The aim is to find the biaxial strain in the (0001) plane that brings the band gap of ZrPtSnSe6 (R3) to 0.50 eV within 0.02 eV. We calculate this with rev-vdW-DF2 in VASP. We compute this quantity only at -1.6, -0.8, 0, +0.8 and +1.6 %.

The search begins at 0 %, which yields 0.39 eV.

The value falls short of the target. Since one run does not reveal the direction, we calculate a second point at +1.6 % and obtain 0.15 eV.

From a linear estimate, the target lies at about -0.73 %. The nearest setting we can use is -0.8 %, and it yields 0.51 eV.

The result meets the tolerance, and no further runs are needed.